### Finding the strain along [0001] under uniaxial stress that gives Mn2CdTe3 (P-6m2) the wanted volume per atom

The goal is a volume per atom of 25.908 Å³ for Mn2CdTe3 (P-6m2), with a tolerance of 0.020 Å³, and the setting we vary is the strain along [0001] under uniaxial stress. Each run is a MACE-MPA-0 calculation in MACE. Runs exist for -2, -1, 0, +1 and +2 %. Those are the only settings we can pick from.

So first we try −1 %. That gives 26.017 Å³.

The current value is too high. It is known that stretching a crystal usually gives it more volume. Following that, the next setting is −2 %, with a result of 25.899 Å³.

That meets the target of 25.908 Å³ within the tolerance. The search took two runs in total.

Interpolating between the runs, we'd hit exactly 25.908 Å³ at about −1.92 %.